## Finding the share of Hf replaced by Zr at which Hf (hcp) reaches a given lattice parameter a

At what share of Hf replaced by Zr does the lattice parameter a of Hf (hcp) reach 3.228 Å, within 0.002 Å? To be settled by PBE calculations in VASP. We are restricted to 0, 25, 50, 75 and 100 %. Any other setting cannot be run.

The first calculation, at 50 %, comes out at 3.217 Å. Result below target, direction not yet known. A further run at 75 % gives 3.227 Å. Inside the tolerance, so search finished. Total: two runs.